# Looking through crystals that contain lithium for a target band gap

The goal here is to find, among 13 crystals that contain lithium, a crystal with a band gap of 0.93 eV, within 0.20 eV. Each candidate is calculated separately with PBE in CP2K 2026.2. From earlier calculations, the candidates have the following values of formation energy.

```json
[
  {"candidate": "Na4LiF5", "structure": "I4/mmm", "formation energy (eV/atom)": -2.7211},
  {"candidate": "CaLi3MnAs3", "structure": "R-3", "formation energy (eV/atom)": -0.5829},
  {"candidate": "NaLi3O2", "structure": "Pn-3m", "formation energy (eV/atom)": -1.5313},
  {"candidate": "Li2AlInS4", "structure": "I-4", "formation energy (eV/atom)": -1.1435},
  {"candidate": "Rb2LiAu3", "structure": "P-3m1", "formation energy (eV/atom)": -0.3076},
  {"candidate": "Li3SeS2", "structure": "P4/mmm", "formation energy (eV/atom)": -0.7388},
  {"candidate": "Li6MoSiO8", "structure": "Pm", "formation energy (eV/atom)": -2.2822},
  {"candidate": "LiCuBrCl", "structure": "R3m", "formation energy (eV/atom)": -1.0757},
  {"candidate": "LiTaS3", "structure": "R3c", "formation energy (eV/atom)": -0.9898},
  {"candidate": "Li3Ga", "structure": "Fm-3m", "formation energy (eV/atom)": -0.2087},
  {"candidate": "NaLiGe2", "structure": "C2/c", "formation energy (eV/atom)": 0.0393},
  {"candidate": "LiMgF3", "structure": "Cmcm", "formation energy (eV/atom)": -3.2078},
  {"candidate": "CaLi3MnP3", "structure": "R-3", "formation energy (eV/atom)": -0.6575}
]
```

In earlier results for crystals that contain lithium, the formation energy and the band gap mostly move in opposite directions, so a higher formation energy points to a smaller band gap. This guides the choice. The search starts with NaLiGe2, which gives 0.19 eV. The value falls short of the target, so we go to a lower formation energy. For Rb2LiAu3 (formation energy -0.3076 eV/atom), the result is 0.21 eV. Since the result is below the target, we look for a lower formation energy. CaLi3MnAs3, at -0.5829 eV/atom, gives 0.29 eV. The linear estimate from the last two results is a formation energy of about -2.7853 eV/atom. The closest remaining candidate is Na4LiF5, with -2.7211 eV/atom, and it yields 6.04 eV. Drawing a straight line through the previous two points, the target should be near a formation energy of -0.8209 eV/atom. The nearest remaining candidate is Li3SeS2, at -0.7388 eV/atom, which gives 0.00 eV. From a linear estimate, a formation energy of about -1.0440 eV/atom should hit the target. Of the remaining crystals, LiCuBrCl is closest at -1.0757 eV/atom, and its result is 1.13 eV. Since this is close enough to 0.93 eV, we have found the crystal and stop here after six runs.